## Finding the pressure that gives Si3N4 (P6_3/m) a specified lattice parameter a

This problem asks for the pressure that brings the lattice parameter a of Si3N4 (P6_3/m) to 7.68 Å, within 0.01 Å. Each run is an RPBE calculation in Quantum ESPRESSO. Only the settings 0, 5, 10 and 20 GPa are available for the runs.

At 10 GPa, the first calculation yields 7.58 Å. With the value too low, the choice of the next setting follows from physics: pressure usually shortens the lattice parameters. The run at 5 GPa gives 7.63 Å.

Drawing a straight line through the last two points puts the target near 0.0 GPa. The next run is therefore made at 0 GPa, the nearest available setting, and gives 7.68 Å. This lies within the tolerance of the target value, and no further runs are needed.

The runs described above are listed in the table below, in the order in which they were carried out.

| pressure (GPa) | a (Å) |
|---|---|
| 10 | 7.58 |
| 5 | 7.63 |
| 0 | 7.68 |